We sought the pressure at which the mean nearest-neighbour distance of HgF2 (fluorite) reaches 2.3699 Å, within 0.0030 Å, using PBEsol calculations in VASP 6.6.1. Runs are available at 0, 2.5, 5 and 10 GPa and at no other settings.

Starting at 0 GPa, we obtain 2.4025 Å.

Because pressure usually brings the atoms closer together, a result that is too high points towards 2.5 GPa. The calculation at that setting gives 2.3843 Å.

A straight line through the last two runs reaches the target at about 4.5 GPa. The nearest available setting is 5 GPa, which gives 2.3678 Å.

With the target of 2.3699 Å now matched within the tolerance, the search ends after three runs.